Selecting a crystal from the crystals that contain yttrium by its elastic constant C13

To find a crystal among 16 crystals that contain yttrium with an elastic constant C13 of 110.37 GPa (within 4.00 GPa), candidates were calculated one after another at the PBE level using the unnamed plane-wave code.

The formation energy of each candidate is known from earlier calculations and is listed in the following table.

```
candidate         formation energy (eV/atom)
Y2InSn5 (I4/mmm)                     -0.4413
LiY6Sc (P-6m2)                        0.0956
YScPb (I4/mmm)                       -0.4893
YScAlBiO6 (R3)                       -2.6777
YScSi (I4/mmm)                       -0.6705
YInN2 (P4/nmm)                       -0.6887
LaY4N5 (R-3m)                        -1.5866
Y2ScInN4 (R-3m)                      -1.2091
YSc4N5 (I4/mmm)                      -1.8112
YGaO3 (R32)                          -2.5492
YCd4PO4 (P4/mmm)                     -1.2253
LiYTeSe (P3m1)                       -1.4899
YIn2N3 (P-3m1)                       -0.3473
YGaIn2O6 (R3)                        -2.0640
YScGe (I4/mmm)                       -0.7548
YAlInN3 (P3m1)                       -0.6725
```

The choice among the candidates is guided by earlier results for crystals that contain yttrium, in which a higher formation energy mostly came with a lower elastic constant C13.

The first candidate is YScGe, with a calculated elastic constant C13 of 34.82 GPa. As the result is too low, YGaO3 was taken next because of its lower formation energy, -2.5492 eV/atom, and it gives 108.42 GPa. As this value agrees with 110.37 GPa within the tolerance, this is the crystal sought, and the search ends here.